Finding the share of Y replaced by Sc that gives YSb (rock salt) a wanted lattice parameter a

Using PET-OMAD-S in UPET 0.3.1, the lattice parameter a of YSb (rock salt) is calculated at several values of the share of Y replaced by Sc until it comes to 6.05 Å, within 0.02 Å. The available settings are 0, 25, 50, 75 and 100 %. Runs at other values are not possible.

A first calculation at 100 % gives 5.80 Å. First run: extreme setting, value too low. Only the settings on one side remain, so 75 % comes next. Result: 5.90 Å. The direction was right but the step too small. A run at 50 % gives 5.97 Å. A straight line through the last two runs reaches the target at about 21 %. The nearest available setting is 25 %, which gives 6.05 Å. With this, the target 6.05 Å is met within the tolerance. The search is complete.